The ionisation energy across films with (110) faces that contain hydrogen and the search for a target value

We ask which of 8 films with (110) faces that contain hydrogen has an ionisation energy of 4.79 eV, within 0.07 eV, and calculate the ionisation energy one candidate at a time with r2SCAN in VASP.

The following table collects the band gap of the candidates, taken from earlier calculations.

```
candidate       crystal structure   film  band gap (eV)
Cs2PtH3F3(110)               Fmm2  9.3 Å            2.9
SrCaOsH6(110)               F-43m  7.8 Å            2.1
SrH2(110)                fluorite  8.3 Å            2.0
NaH(110)                rock salt  8.5 Å            3.2
NaLiSiH6(110)               F-43m  7.5 Å            2.3
H4BrN(110)                  P-43m  8.4 Å            4.3
NaHS(110)                  P2_1/m  8.7 Å            3.9
Na2PtH6(110)                Fm-3m  5.1 Å            4.6
```

Earlier work on films with (110) faces that contain hydrogen shows the ionisation energy mostly rising together with the band gap, so candidates with a larger band gap are expected to have a higher ionisation energy.

Our first calculation, on Cs2PtH3F3(110), returns 5.74 eV. The result exceeds the target. We therefore pick SrCaOsH6(110), whose band gap is smaller at 2.1 eV, and obtain 4.09 eV. From a linear estimate, the target lies at a band gap of about 2.4 eV. Among the candidates left, NaLiSiH6(110) is closest with 2.3 eV, giving 4.82 eV. This crystal is the one the search looks for, so it ends here.